We want the biaxial strain in the (010) plane at which Sc4InN5 (Immm) has a strain normal to the plane of 0.597 %, to within 0.100 %. The runs use PBE in GPAW. The available settings are -1.6, -0.8, +0.8 and +1.6 %. There are no runs at any other setting.

At −1.6 %, the result is 1.126 %. The value so far is too high. Since a crystal that is stretched in a plane usually gets thinner across it, the next setting to try is +0.8 %, on the side that this points to. It gives −0.529 %.

On a straight line through the last two results, the target sits at about −0.83 %. At −0.8 %, the nearest setting, we get 0.552 %. 0.552 % at −0.8 %: on target. In total, three runs.